The search looks among 16 films with (111) faces for one with a surface energy of 0.673 J/m² ± 0.080 J/m². Candidates are calculated one by one with MACE-MPA-0 in MACE.

Earlier calculations give the mean nearest-neighbour distance of each candidate, listed below.

| candidate | crystal structure | film | mean nearest-neighbour distance (Å) |
|---|---|---|---|
| Ag(111) | fcc | 7.2 Å | 2.938 |
| Al2Cu(111) | antifluorite | 13.2 Å | 2.482 |
| Mg3Cd(111) | Cu3Au type | 12.7 Å | 3.141 |
| Mn(111) | fcc | 10.1 Å | 2.504 |
| RuGe2(111) | fluorite | 6.8 Å | 2.503 |
| TiPd3(111) | Cu3Au type | 8.9 Å | 2.618 |
| TiNi3(111) | Cu3Au type | 6.2 Å | 2.550 |
| GdTl3(111) | Cu3Au type | 5.5 Å | 3.277 |
| Co(111) | fcc | 10.2 Å | 2.441 |
| Al(111) | fcc | 9.3 Å | 2.852 |
| Cd3Ni(111) | Cu3Au type | 9.5 Å | 2.803 |
| W(111) | bcc | 3.6 Å | 2.539 |
| Co3Cu(111) | Cu3Au type | 8.2 Å | 2.445 |
| ScIn3(111) | Cu3Au type | 10.3 Å | 3.121 |
| Fe(111) | fcc | 21.6 Å | 2.442 |
| Ni3Pd(111) | Cu3Au type | 8.4 Å | 2.509 |

Earlier results for films with (111) faces show that those with a larger mean nearest-neighbour distance mostly have a lower surface energy. This guides the choice of candidates.

The first candidate is Ni3Pd(111), with a surface energy of 1.880 J/m². Too high. Next is Al(111), whose mean nearest-neighbour distance is larger at 2.852 Å. Result: 0.784 J/m². A linear estimate from the last two results points to a mean nearest-neighbour distance near 2.887 Å. The closest remaining candidate is Ag(111), at 2.938 Å, with 0.701 J/m². This crystal fits the requirement within the tolerance, which completes the search after three runs.